The target is a mean nearest-neighbour distance of 1.952 Å for NaLi7O4 (Cm), with a tolerance of 0.001 Å. We vary the biaxial strain in the (010) plane and compute each setting with PBEsol in VASP 6.6.1. We restrict the calculations to the settings -0.5, 0, +0.5 and +1 %, since the setup admits no others.

We begin with a run at +1 %. It gives 1.960 Å.

The current value is too high. Since stretching a crystal usually moves its atoms apart, the search moves to +0.5 %, which gives 1.956 Å.

The last two runs define a line that meets the target at roughly 0.00 %. We take the nearest setting, 0 %, and get 1.952 Å.

The result meets the target of 1.952 Å within the tolerance, so the search stops here.